# The mean nearest-neighbour distance of Al5Co2 (P6_3/mmc) as a function of biaxial strain in the (11-20) plane: work so far

Using PBEsol in VASP 6.6.1, we search for the biaxial strain in the (11-20) plane that brings the mean nearest-neighbour distance of Al5Co2 (P6_3/mmc) to 2.369 Å, accepting any result within 0.001 Å. Only the settings -0.8, 0, +0.8 and +1.6 % are available for runs.

A first run at +1.6 % yields 2.372 Å.

Our current value was too high. Physics helps here: stretching a crystal usually moves its atoms apart. That fixes the side of the next setting, +0.8 %, and the run there gave 2.369 Å.

That meets the target of 2.369 Å within the tolerance, which ends the search after two runs.